# Screening crystals that contain indium by band gap

Question: which of the 9 crystals that contain indium reaches a band gap of 3.22 eV, within 0.10 eV? It is answered by calculating one candidate at a time with r2SCAN0 in the unnamed code. The crystal structures were relaxed beforehand with another method, PBE. Each candidate's mean atomic mass is listed here:

```json
[
  {"candidate": "In4SbAsP2 (R3m)", "mean atomic mass (u)": 90},
  {"candidate": "GaInSbP (R3m)", "mean atomic mass (u)": 84},
  {"candidate": "In2SiGeO7 (Imma)", "mean atomic mass (u)": 40},
  {"candidate": "AlInSbP (R3m)", "mean atomic mass (u)": 74},
  {"candidate": "ScAl2GaIn2N6 (Cm)", "mean atomic mass (u)": 40},
  {"candidate": "InTlP2 (R3m)", "mean atomic mass (u)": 95},
  {"candidate": "ScAlGa2In2N6 (Cm)", "mean atomic mass (u)": 44},
  {"candidate": "In2Si2O7 (Fd-3m)", "mean atomic mass (u)": 36},
  {"candidate": "In4Si3GeO14 (R-3m)", "mean atomic mass (u)": 38}
]
```

Guide for the choice: in earlier results for crystals that contain indium, the band gap is mostly smaller where the mean atomic mass is higher.

1. First comes In4Si3GeO14. Its band gap is 4.34 eV.
2. Since the value is too high, the search moves to a higher mean atomic mass. The choice is ScAlGa2In2N6 (44 u), which gives 3.22 eV.

Match found. The search is complete after two runs.